For ZnO (P4_2/mnm), which biaxial strain in the (001) plane brings the volume per atom to 12.679 Å³, within 0.008 Å³? We calculate it with PW91, using SIESTA. The available runs are at -0.5, 0, +0.5 and +1 % only.

Run one, at +1 %: 12.784 Å³.
The current value is too high, and stretching a crystal usually gives it more volume. So the next run uses +0.5 %. The result is 12.717 Å³.
Drawing a line through the last two points puts the target near +0.22 %. We take 0 %, the closest option, and get 12.677 Å³.
The search ends at 0 % with 12.677 Å³, after three runs.